Target: effective electron mass of 0.112 mₑ, tolerance 0.010 mₑ, among 10 crystals of space group Cm that contain nitrogen. Effective electron mass is computed per candidate, using PBE in VASP.

Band gap of the candidates, from earlier calculations:

| candidate | band gap (eV) |
|---|---|
| ScAl3In2N6 | 1.67 |
| YSc4Al2InN8 | 2.17 |
| Sc2GaIn3N6 | 0.67 |
| Al6Ga2P7N | 0.60 |
| AlGa4P4N | 0.44 |
| Al3GaIn4N8 | 0.71 |
| YAlIn2N4 | 0.67 |
| NaLiSi4N6 | 4.46 |
| Y2Al3GaN6 | 1.98 |
| ScGa3In2N6 | 0.98 |

Earlier results on crystals of space group Cm that contain nitrogen show a trend: where band gap is larger, effective electron mass is mostly larger. Candidates are chosen with this in mind. First candidate: YSc4Al2InN8. Effective electron mass: 0.356 mₑ. Result too high. Next candidate AlGa4P4N, band gap 0.44 eV, smaller than before. Result 0.109 mₑ. This crystal is the one the search was looking for.